Among 12 crystals that contain sulfur, we looked for one with a band gap of 1.61 eV, allowing 0.10 eV, and evaluated the candidates one by one with LDA in Quantum ESPRESSO 7.5. The mean atomic mass, already known for every candidate, is listed below.

| candidate | mean atomic mass (u) |
|---|---|
| MoS2 (P6_3/mmc) | 53.4 |
| Au4S3O3 (C2) | 93.2 |
| TaS2 (R-3m) | 81.7 |
| Na4SeSO8 (F222) | 23.6 |
| NbS (I4_1md) | 62.5 |
| MgCd4Te2S3 (I4mm) | 82.5 |
| Li2S (antifluorite) | 15.3 |
| GeS (R3m) | 52.3 |
| Zn5Se2S3 (R3m) | 58.1 |
| Zn3CdTe2S2 (P3m1) | 78.5 |
| Ba2TeS (P4/mmm) | 108.6 |
| YAuS2O8 (Amm2) | 39.8 |

The choice is guided by earlier results for crystals that contain sulfur, in which a higher mean atomic mass mostly came with a smaller band gap.

A first calculation for NbS yields a band gap of 0.00 eV. The result is under the target, so the next choice was Na4SeSO8, with its lower mean atomic mass of 23.6 u. It gives 3.84 eV. A straight line through the last two results puts the target at a mean atomic mass of about 46.2 u. Of the remaining candidates, GeS (52.3 u) comes nearest, and it gives 0.23 eV. A linear estimate from the last two results points to a mean atomic mass of about 41.3 u. Among those left, YAuS2O8 (39.8 u) is closest, with a result of 1.57 eV. That is close enough to the target, 1.61 eV, and the search ends with this crystal after four runs.